Screening crystals that contain copper for a given density

Which of 13 crystals that contain copper has a density of 5.13 g/cm³, within 0.30 g/cm³? The density is calculated for one candidate at a time, with PET-OMat-S in UPET.

The table lists the candidates with their known mean atomic mass.

| candidate | structure | mean atomic mass (u) |
|---|---|---|
| Ni3Cu | I4/mmm | 60 |
| CuIrW2 | Pmm2 | 156 |
| In3Ni6CuAg2 | P-6m2 | 81 |
| Ta2AlCu | Pmmm | 113 |
| GaCu6Bi | Pmm2 | 82 |
| TiVMnCu | P4mm | 54 |
| CuAgHgSnSe4 | I-4 | 101 |
| RbMnCuN2 | P-4m2 | 46 |
| MgCuBi | half-Heusler | 99 |
| NiCu2Rh | Pmm2 | 72 |
| CuAuSn8 | C222 | 121 |
| Cu6SeS5 | Cm | 52 |
| Ga2CoCu | Heusler | 65 |

Earlier results for crystals that contain copper suggest a rule. A higher mean atomic mass mostly comes with a higher density. Candidates were chosen with this in mind.

1. The search begins with NiCu2Rh, which gives 9.78 g/cm³.
2. This is too high. A crystal with a lower mean atomic mass is next. This is Cu6SeS5, with a mean atomic mass of 52 u. It gives 4.93 g/cm³.

This is the crystal that was looked for. No further crystals were checked.